The question is which biaxial strain in the (001) plane gives SiGe (zinc blende) a band gap of 0.318 eV, allowing 0.010 eV. It is settled by PBE calculations in FLEUR. The crystal structures had been relaxed with PBEsol before these calculations. Calculations are available only at the following settings: -2.25, -1.5, -0.75 and 0 %.

A first calculation at 0 % returns 0.577 eV. Too high a value at the very first setting, which lies at one end of the range, leaves settings on one side only. Of these, -0.75 % is tried next and gives 0.490 eV.

A straight line through the last two runs reaches the target at about -2.23 %. The nearest available setting is -2.25 %, which gives 0.313 eV. With that, the result lies within the tolerance, and the search stops after three runs.